The question is which of 15 crystals that contain hafnium has a mean nearest-neighbour distance of 2.4227 Å, within 0.0200 Å. We calculate the mean nearest-neighbour distance one candidate at a time with PBEsol in VASP.

For reference, the known values of mean atomic mass are:

| candidate | structure | mean atomic mass (u) |
|---|---|---|
| Zr2HfTiSi4Ge4 | C2 | 67.6 |
| Hf2GaC | P6_3/mmc | 109.7 |
| HfSi | rock salt | 103.3 |
| KHf2BiO6 | Fm-3m | 70.1 |
| BaZrHfPbO6 | Pmmm | 71.0 |
| Hf3Si3N8 | P31c | 52.3 |
| Zr5HfN6 | C2/m | 59.9 |
| BaSrHf2O6 | R3m | 67.8 |
| CaHfCuO4 | I4mm | 49.4 |
| HfTiC2 | Pmmn | 62.6 |
| HfGaP2F | P-6m2 | 65.8 |
| Hf4WC5 | R-3m | 95.8 |
| HfTi2Mo3N6 | P3m1 | 53.8 |
| La2HfTiO7 | Imma | 56.0 |
| HfTaNb2C2 | P3m1 | 94.9 |

The choice is guided by earlier results for crystals that contain hafnium, where a higher mean atomic mass usually came with a larger mean nearest-neighbour distance.

Starting with KHf2BiO6, we get a mean nearest-neighbour distance of 2.2110 Å.

Since the value is too low, we try HfTaNb2C2, which has a higher mean atomic mass of 94.9 u. Result: 2.1944 Å.

The result for HfTaNb2C2 moved away from the target, against the rule of thumb, so mean atomic mass is clearly not the whole story. We carry on. Since the value is too low, we try Hf2GaC, which has a higher mean atomic mass of 109.7 u. Result: 2.4158 Å.

The search is done, since this crystal is the match. Total: three runs.